**Tuning the mean nearest-neighbour distance of GeS (single layer) by share of Ge replaced by Sn**

At which share of Ge replaced by Sn does the mean nearest-neighbour distance of GeS (single layer) reach 2.38 Å, within 0.01 Å? PBEsol calculations in VASP answer this. Runs can be done only at 0, 16.7, 66.7, 83.3 and 100 %.

A first calculation at 100 % yields 2.55 Å.

The first run used an end setting of the range and its result was too high, so only settings on one side remain. The next is 66.7 %, which gives 2.48 Å.

A straight line through the last two results points to roughly 19 %. We take 16.7 %, the nearest setting available, and get 2.40 Å.

From a straight line through the last two points, the target lies at about 4 %. At 0 %, the nearest available setting, the run gives 2.37 Å.

The result is close enough to 2.38 Å, and the search ends here.